### Selecting from crystals that contain rubidium by Debye temperature

Among 9 crystals that contain rubidium, we look for one with a Debye temperature of 127 K, within 2 K. The Debye temperature is calculated with PBE in GPAW for one candidate after another. For each candidate, the table lists the mean nearest-neighbour distance from earlier calculations.

```
candidate           structure  mean nearest-neighbour distance (Å)
Cs2Rb2Se3S3                Cm                               2.7391
Rb2K2Se3S3                 Cm                               2.6876
RbHgBr3      cubic perovskite                               3.0587
RbPbBr3      cubic perovskite                               3.2349
Rb3I2Br                 P-3m1                               3.6414
RbKSn2O3                 R-3m                               2.3551
Rb2Na2PBr                P4mm                               3.1156
RbSnBr3      cubic perovskite                               3.1832
RbGeBr3      cubic perovskite                               3.0126
```

Earlier results for crystals that contain rubidium show that those with a larger mean nearest-neighbour distance mostly have a lower Debye temperature. We use this to guide the choice.

1. The search opens with RbHgBr3. Its Debye temperature is 130 K.
2. Too high, then, and so the next candidate should have a larger mean nearest-neighbour distance. We take Rb2Na2PBr (3.1156 Å) and find 167 K.
3. Contrary to the rule of thumb, Rb2Na2PBr took us further from the target. The mean nearest-neighbour distance is evidently not the only factor, so we carry on. Since we are above the target, we choose a crystal with a larger mean nearest-neighbour distance. Rb3I2Br, at 3.6414 Å, gives 114 K.
4. This is too low, so we turn to a crystal with a smaller mean nearest-neighbour distance: RbPbBr3, whose mean nearest-neighbour distance is 3.2349 Å. It gives 128 K.

This is the crystal we were looking for, and the search ends here after four runs.